We want to find the biaxial strain in the (0001) plane at which GeSiC2 (R3m) has a band gap of 0.870 eV, give or take 0.010 eV. To get there we run SCAN calculations in GPAW. Keep in mind that runs are possible only at 0, +0.8, +1.6 and +2.4 %, and at no other setting.

The first run is at +1.6 %, and it gives 0.781 eV.

The value is below the target, and one point doesn't show us the direction. A second run at +0.8 % gives 0.687 eV.

Putting a straight line through the last two results puts the target at roughly +2.36 %. The closest setting is +2.4 %, and there we get 0.865 eV.

This result is close enough to the target of 0.870 eV, which ends the search.

For reference, the table collects all of those runs in sequence.

| strain (%) | band gap (eV) |
|---|---|
| 1.6 | 0.781 |
| 0.8 | 0.687 |
| 2.4 | 0.865 |